This section describes a search among 10 crystals of space group R3m for a shear modulus of 14 GPa, with a tolerance of 2 GPa. Calculations are performed with MACE-MPA-0 in MACE, one candidate at a time.

Earlier calculations provide the mean nearest-neighbour distance for each candidate. These values are collected below.

| candidate | mean nearest-neighbour distance (Å) |
|---|---|
| Ni2MoSi3 | 2.3412 |
| Al2AsP | 2.4030 |
| Lu4CoNiPt2Sb4 | 2.7203 |
| GeSn2Pb2 | 2.7926 |
| LiGaAsI | 2.5620 |
| Ge4Te3Se | 2.7368 |
| In5Au2Sb7 | 2.8038 |
| Li4ZnAg2Si | 2.6278 |
| Li4Au2SiSn | 2.6300 |
| MgCd4O5 | 2.1521 |

For crystals of space group R3m, it is known from earlier results that a larger mean nearest-neighbour distance is mostly accompanied by a lower shear modulus. This trend is used to select the next candidate.

1. The first candidate is Ni2MoSi3, for which a shear modulus of 48 GPa is obtained.
2. This result is above the target, so a crystal with a larger mean nearest-neighbour distance is taken next: In5Au2Sb7, whose mean nearest-neighbour distance is 2.8038 Å. It gives 9 GPa.
3. From the last two results, a linear estimate points to a mean nearest-neighbour distance of roughly 2.7445 Å. Among those left, Ge4Te3Se is closest with 2.7368 Å. It returns 15 GPa.

The target is thereby met within the tolerance, and this crystal is taken as the one looked for.